Screening of crystals that contain boron for a specified volume per atom

Among 16 crystals that contain boron, the crystal with a volume per atom of 12.1 Å³, within 0.2 Å³, was searched for by calculating candidates individually with PBE+U in VASP.

The candidates and their known mean atomic masses are listed in the table below.

| candidate | structure | mean atomic mass (u) |
|---|---|---|
| Fe2Ag2B2O7 | Cc | 35.5 |
| LiMnBO3 | P-6 | 20.1 |
| EuTmAu8B2 | P6/mmm | 159.9 |
| TaMn3B4O12 | R32 | 29.0 |
| HoMnBO4 | Pmc2_1 | 42.1 |
| Ba2FeB2O6 | P2_1/c | 40.7 |
| GdOsB4 | Pbam | 65.1 |
| CaCo2B2O7 | R3c | 24.3 |
| Ba3Mn3B2O12 | P-62m | 39.5 |
| EuRe4B4 | P4_2/n | 104.4 |
| MnBO3 | C2/c | 22.7 |
| Fe2B2O5 | P-1 | 23.7 |
| Cd3Co3B4O12 | R3 | 34.1 |
| BaFe2B2O7 | Cmcm | 31.9 |
| Fe3Co3B4O12 | R3 | 26.3 |
| GdPd4B4 | P4_2/nmc | 69.6 |

Earlier data for crystals that contain boron suggest that the mean atomic mass and the volume per atom vary together: where the mean atomic mass is higher, the volume per atom is mostly larger as well. The choice of candidates followed this pattern.

1. We began with Fe2Ag2B2O7, for which the volume per atom was calculated to be 14.7 Å³.
2. The result lies above the target. The next candidate, LiMnBO3, has a lower mean atomic mass (20.1 u) and gave 10.4 Å³.
3. Fitting a straight line to the last two results suggests a mean atomic mass of roughly 26.2 u. Fe3Co3B4O12, at 26.3 u, is the closest of the candidates left and gave 11.4 Å³.
4. Since the value was too low, Cd3Co3B4O12 was calculated next, its mean atomic mass of 34.1 u being higher. The result was 12.3 Å³.

As the value lies within the tolerance, this is the crystal sought, found after four runs.